### Matching a target density within a set of crystals of space group Pmc2_1

The goal is a density of 14.0 g/cm³, within 0.4 g/cm³, among 15 crystals of space group Pmc2_1. The candidates are calculated one by one with PET-MAD-S 1.6 in UPET.

We already have the mean atomic mass for all candidates, and it is listed here.

| candidate | mean atomic mass (u) |
|---|---|
| MgZnSe2 | 61.91 |
| TiMoSi2 | 50.00 |
| CoNiSiGe | 54.59 |
| PdPtSi2 | 89.42 |
| FeNiB2 | 34.04 |
| GaAlP2 | 39.66 |
| PtIrSi2 | 110.87 |
| Al4RuOs | 66.54 |
| MgZnS2 | 38.45 |
| ScVSiGe | 49.15 |
| MgZnO2 | 30.42 |
| TaNbO5 | 50.55 |
| PtIrGe2 | 133.14 |
| MgZnTe2 | 86.22 |
| AlBSbAs | 58.62 |

To pick candidates, we rely on what earlier results for crystals of space group Pmc2_1 show: those with a higher mean atomic mass mostly also have a higher density. Starting with TaNbO5, the density is 4.7 g/cm³. Because the result is too low, we choose PtIrSi2 next, whose mean atomic mass of 110.87 u is higher. Its value is 12.6 g/cm³. Drawing a straight line through the two latest results suggests a mean atomic mass of roughly 121.56 u. The closest remaining crystal is PtIrGe2, at 133.14 u, which yields 13.8 g/cm³. With this result the search is complete, as this crystal is the one we set out to find.